**Strain along [0001] under uniaxial stress as a control on the volume per atom of VCo2MoP4 (P-6m2)**

We ask at which strain along [0001] under uniaxial stress the volume per atom of VCo2MoP4 (P-6m2) reaches 13.07 Å³, within 0.01 Å³, and answer this with calculations using PBE in SIESTA. We restrict the runs to -1.5, 0, +1.5 and +3 %, and no intermediate settings are computed.

A first run at +1.5 % returns 13.14 Å³. The current result is too high, and stretching a crystal usually gives it more volume. The next run therefore uses −1.5 % and yields 13.01 Å³. The linear estimate from the last two runs points to about −0.1 %. We run the nearest available setting, 0 %, and obtain 13.07 Å³. This is within the tolerance of the target value, so the search ends.

The table below lists every run described above, in the order in which it was made.

| strain (%) | volume per atom (Å³) |
|---|---|
| 1.5 | 13.14 |
| −1.5 | 13.01 |
| 0 | 13.07 |